Using VASP 6.6.1 with HSEsol, candidates among 14 crystals of space group C2/m are calculated one by one until one has a minimum direct gap of 1.04 eV, within 0.20 eV. Relaxation of the structures was done separately, with r2SCAN, before the runs listed here.

Already available for all candidates is the mean atomic mass:

```
candidate   mean atomic mass (u)
Zr3HfO8                       48
ZrPtSn2Se8                    96
HfCdO3                        68
Ge3Te2Se                      92
HfTiSn2S8                     60
Y5Al3N8                       40
Pb3Te2Se                     159
Ga2O3                         37
Hf2N2O                        80
Ti2SiGeO8                     27
HfTi3O8                       38
Sn2Pb3S5                     102
GeSn4PbTe6                   127
TiPt2SnS8                     68
```

Choice of candidate uses a trend from earlier results: among crystals of space group C2/m, those with a higher mean atomic mass mostly have a smaller minimum direct gap.

Starting with HfCdO3, the minimum direct gap comes out at 4.41 eV.

To bring the value down, Pb3Te2Se is chosen (mean atomic mass 159 u, higher). Result: 0.98 eV.

This crystal fits the target, and the search ends after two runs.